We searched for the strain along [001] under uniaxial stress at which the volume per atom of Al4Sb2AsP (Cm) equals 25.706 Å³ to within 0.040 Å³. All runs used r2SCAN as implemented in VASP. Runs can be performed at -3, -1.5, 0, +1.5 and +3 %, and at no other setting.

The starting point was 0 %, which gave 25.305 Å³. So far the result is too low. It is known that stretching a crystal usually gives it more volume. The search therefore moves to +1.5 %. There the value is 25.499 Å³. Drawing a straight line through the last two results gives about +3.1 % for the target. The closest setting available, +3 %, gave 25.697 Å³. This meets the tolerance. In total, the search required three runs.